Searching crystals that contain sulfur for a target minimum direct gap

This search goes through 10 crystals that contain sulfur to find one with a minimum direct gap of 1.06 eV within 0.08 eV. Candidates are calculated one by one using PBEsol in VASP. The table below lists the formation energy of each candidate, taken from earlier calculations.

| candidate | structure | formation energy (eV/atom) |
|---|---|---|
| Lu2SO2 | P-3m1 | -3.23 |
| Ga2CS | R3m | -0.06 |
| Mg2GaAgS4 | I-42m | -0.97 |
| Zn5SeS4 | Imm2 | -0.78 |
| ZrSnS4 | I-4 | -0.73 |
| Pb5Se2S3 | R-3m | -0.55 |
| SrAg2S2 | P-3m1 | -0.91 |
| RbKS | P4/nmm | -1.02 |
| NaAgH2S2 | Pm | -0.39 |
| NaGaS2 | I-42d | -0.96 |

For crystals that contain sulfur, earlier results suggest that the formation energy and the minimum direct gap move in opposite directions: a higher formation energy mostly means a smaller minimum direct gap. The choice of candidate follows this rule. We start with RbKS, which gives 2.16 eV. That is too high, so we move to a crystal with a higher formation energy: Ga2CS, at -0.06 eV/atom. It gives 1.08 eV. This crystal meets the target of 1.06 eV within the tolerance, so we stop after two runs.